**Searching films that contain yttrium for a target electron affinity**

The question here is which of 11 films that contain yttrium has an electron affinity of 1.69 eV, to within 0.09 eV. We calculate the electron affinity for one candidate at a time with HSE06@PBE in GPAW. For the structures, we used geometries relaxed with PBE. The band gap of each candidate is already known from earlier calculations and is listed below.

| candidate | crystal structure | film | band gap (eV) |
|---|---|---|---|
| KYS2(11-20) | R-3m | 4.0 Å | 4.088 |
| YInB2N4(010) | Cm | 5.8 Å | 1.887 |
| YGa3O6(0001) | – | 9 Å, Y at the surface | 2.934 |
| YTaO4(100) | I-4m2 | 8.0 Å | 5.406 |
| LiYNCl(11-20) | R3m | 3.5 Å | 2.807 |
| Y2HfO5(001) | Cmcm | 10.9 Å | 4.534 |
| Y2Te2O(11-20) | P-6m2 | 4.0 Å | 1.678 |
| YAl3N4(100) | C2/m | 9.9 Å | 2.321 |
| Ba2YTaO6(110) | Fm-3m | 6.0 Å | 3.581 |
| Y2Se2S(11-20) | P-6m2 | 4.4 Å | 2.039 |
| YZnAsO(100) | P4/nmm | 7.9 Å | 1.604 |

Earlier results for films that contain yttrium show that those with a larger band gap mostly have a smaller electron affinity, which guides the choice.

Starting with YZnAsO(100), the result is 2.48 eV. Since the value is too high, a crystal with a larger band gap comes next. That is LiYNCl(11-20), at 2.807 eV, and it yields 1.56 eV. The result is too low. Choosing a smaller band gap, we take YAl3N4(100), whose band gap is 2.321 eV, and get 2.32 eV. Across three runs, nothing turned up. The results and the search rule together point to a band gap somewhere between 2.321 eV and 2.807 eV, and no remaining candidate has a value there. Of those calculated, LiYNCl(11-20) came closest, with 1.56 eV.